# Volume per atom of Na4SeS (P4/mmm) as a function of biaxial strain in the (001) plane

For Na4SeS (P4/mmm), which biaxial strain in the (001) plane gives a volume per atom of 23.229 Å³? Within 0.060 Å³ is close enough. Calculations with r2SCAN+D3(BJ) in GPAW will tell. Runs are only possible at -2, -1, 0, +1 and +2 %.

The first run is at 0 %. It gives 23.870 Å³. The result so far is too high. Physics gives a guide here: stretching a crystal usually gives it more volume. Following it, we choose −2 % and obtain 23.240 Å³. This is within the tolerance, so the search ends.